### Selection of a crystal with a target minimum optical phonon frequency from crystals of space group Imm2 that contain nitrogen

The question is which of 12 crystals of space group Imm2 that contain nitrogen has a minimum optical phonon frequency of 288 cm⁻¹, within 4 cm⁻¹. Candidates were calculated one after another with PET-OMat-S using UPET 0.3.1.

The bulk modulus of each candidate, as known from earlier calculations, is listed in the following table.

```
candidate,bulk modulus (GPa)
AlGa2AsN2,112.57
In5AsP3N,62.80
Ti3WCN,185.78
ZrNb2CN2,265.62
GaInBN3,189.93
In7As2P3N2,65.24
Ta3NbN4,336.99
Ta5NbN6,310.34
VMoN2,357.30
V4Fe4N,190.77
Hf3MoN4,266.12
Ga2InSbN2,76.98
```

In the search, use was made of the tendency, seen in earlier results for crystals of space group Imm2 that contain nitrogen, of a higher bulk modulus to go mostly with a higher minimum optical phonon frequency. The search was begun with Ta5NbN6, for which 150 cm⁻¹ was obtained. This result is too low, so a candidate with a higher bulk modulus was taken next: VMoN2, with a bulk modulus of 357.30 GPa. It gave 288 cm⁻¹. This crystal is thus the one that was looked for, and no further candidates were calculated.